# The elastic constant C12 of crystals that contain aluminium and the search for a target value

Which of 9 crystals that contain aluminium has an elastic constant C12 of 36.66 GPa, within 5.00 GPa? We calculated the elastic constant C12 with PET-OMat-S in UPET 0.3.1, one candidate at a time. Earlier calculations give the volume per atom of every candidate. These values are listed below.

```
candidate      structure  volume per atom (Å³)
HfAl2        cubic Laves                17.333
Ti2TaAl12Mo       P4/mmm                15.648
TiNb3Al2Ru6        P-3m1                15.062
Al5Sb3As2          I-4m2                27.429
NbAl12              Im-3                17.354
Li5AlAgSn            R3m                17.180
AlInAs2              R3m                26.444
TiNbAl2           I4/mmm                16.505
Al5As4P              R3m                22.989
```

Earlier results for crystals that contain aluminium show that those with a larger volume per atom mostly have a lower elastic constant C12. We used this to guide the choice.

The first candidate is TiNbAl2. Its elastic constant C12 is 135.85 GPa. The result exceeds the target. AlInAs2, with its larger volume per atom of 26.444 Å³, gives 35.42 GPa. This crystal meets the target of 36.66 GPa, and the search ends.